The goal is an in-plane stress of −3.066 GPa for MgZnO2 (Pm), with a tolerance of 0.300 GPa, and the setting we vary is the biaxial strain in the (010) plane. Each run is a PET-OMat-S calculation in UPET. Runs exist for -2, -1, +1 and +2 %. Those are the only settings we can pick from.

Starting at +1 %, the result is 1.833 GPa. The current value is too high. It is known that more stretching needs more tensile stress. Following that, the next setting is −1 %, with a result of −1.692 GPa. Using a straight line through the two latest runs, we'd expect the target at about −1.8 %. We run the nearest setting, −2 %, and get −3.192 GPa. Since this is within the tolerance of the target value, there is no need for another run.

Putting it all together, this table shows each run in the sequence we did them.

```json
[
  {"strain (%)": 1, "in-plane stress (GPa)": 1.833},
  {"strain (%)": -1, "in-plane stress (GPa)": -1.692},
  {"strain (%)": -2, "in-plane stress (GPa)": -3.192}
]
```